Searching among crystals that contain aluminium for a target minimum direct gap

Here we search 8 crystals that contain aluminium for a minimum direct gap of 5.280 eV within 0.100 eV. We run GLLB-SC calculations in GPAW 26.7.0, one candidate after the other. The structures used here had already been relaxed with another method, PBEsol.

The table below lists the mean atomic mass of each candidate, which is already known.

| candidate | structure | mean atomic mass (u) |
|---|---|---|
| Al2InN3 | I-4m2 | 35.1 |
| ScAl2N3 | P-3m1 | 23.5 |
| AlGa5In2N8 | Cm | 44.8 |
| Al4GaInN6 | P3m1 | 31.4 |
| Al3GaO6 | R-3 | 24.7 |
| Ga3AlAs4 | Amm2 | 67.0 |
| GaAlN2 | Cm | 31.2 |
| BaHfAl2O6 | R32 | 46.6 |

Earlier results for crystals that contain aluminium suggest a trend: a higher mean atomic mass usually comes with a smaller minimum direct gap. The choice of candidates follows this trend.

For Al3GaO6, our first candidate, the calculation gives 7.787 eV.

Since we are above the target, we move to a higher mean atomic mass. The candidate is AlGa5In2N8 (44.8 u), and it gives 2.255 eV.

From the last two results, a straight line suggests a mean atomic mass of roughly 33.8 u. Among the candidates still open, Al2InN3 is closest with 35.1 u. It gives 3.125 eV.

That is too low, so we turn to a crystal with a lower mean atomic mass: GaAlN2, with 31.2 u. It gives 4.656 eV.

After four runs, the search ends without a match. The results so far, together with the rule that guided the search, place the wanted crystal at a mean atomic mass between 24.7 u and 31.2 u, but none of the untried candidates falls in that range. The closest result was that of GaAlN2, at 4.656 eV.